Target: maximum atomic spin moment of Ba2FePbO6 (Fm-3m) equal to 3.902 μB ± 0.004 μB, varying the pressure. Method: HSE12s, run in the unnamed plane-wave code. The geometries were taken from a prior relaxation with r2SCAN. Calculations are available only at the following settings: 0, 3, 6, 9 and 12 GPa.

The first run, at 0 GPa, gives 3.924 μB. With 6 GPa, the next run gives 3.884 μB. This setting was chosen because the first run, made at the outermost available setting, gave a value above the target, which leaves settings on one side only. Assuming a straight line through the last two results, the target lies near 3.3 GPa. The run is made at the closest available setting, 3 GPa, and gives 3.904 μB. The tolerance is met, and no further runs are needed. The search took three runs.